We look for the strain along [001] under uniaxial stress at which Sr3Zr2HfO9 (P4/mmm) has a mean nearest-neighbour distance of 2.2382 Å. A result within 0.0003 Å of this counts as a match. All runs use r2SCAN in VASP. To answer this, we work with a short list of settings: -1, 0, +1 and +2 %. No other settings can be used for the runs.

Our first calculation is at 0 %, and the result is 2.2335 Å.

Let us use what we know from physics. The current value is too low, and stretching a crystal usually moves its atoms apart. That points us toward +2 %, and the calculation gives 2.2381 Å. This meets the target: at +2 %, the value is 2.2381 Å, close enough to 2.2382 Å. That took two runs.